# Searching among crystals that contain sulfur for a particular volume per atom

Which of 12 crystals that contain sulfur has a volume per atom of 25.249 Å³, within 0.500 Å³? I calculated the volume per atom with PET-OMat-S in UPET 0.3.1, one candidate at a time. For every candidate, the mean atomic mass is already known:

```
candidate            mean atomic mass (u)
MgZn3Te2SeS (Pm)                     73.3
ZnBeTeS (Cm)                         58.5
Hg5Se4S (R3m)                       135.1
Hg2Pb2SeS3 (P3m1)                   123.8
NaGaS2 (I4/mcm)                      39.2
MgS3 (Pmm2)                          30.1
MgZn4CdSe2S4 (C222)                  57.0
Sn3SeS2 (P-3m1)                      83.2
MnS (rock salt)                      43.5
Cu3PS4 (Pmn2_1)                      43.7
ZrSeS (Cm)                           67.4
ZrHfS4 (Pc)                          66.3
```

In earlier results for crystals that contain sulfur, a higher mean atomic mass is mostly paired with a larger volume per atom. I used that pattern to decide which candidate to try.

1. The first candidate is MnS, and its volume per atom comes out as 15.376 Å³.
2. That is too low, so next comes a crystal with a higher mean atomic mass: Hg2Pb2SeS3, with 123.8 u. It gives 32.358 Å³.
3. Fitting a straight line to the last two results suggests a mean atomic mass of about 90.2 u. The nearest remaining candidate, Sn3SeS2 with 83.2 u, gives 25.903 Å³.
4. A straight line through the last two results puts the target at a mean atomic mass of about 79.1 u. Of the remaining candidates, MgZn3Te2SeS comes nearest (73.3 u), and it gives 26.487 Å³.
5. Against the rule of thumb, the result for MgZn3Te2SeS drifted away from the target. The mean atomic mass alone does not decide, and I went on. Since the value is too high, I chose ZrSeS, with a mean atomic mass of 67.4 u, which is lower. The result is 25.270 Å³.

With this, the search is over: this crystal is the one I was after.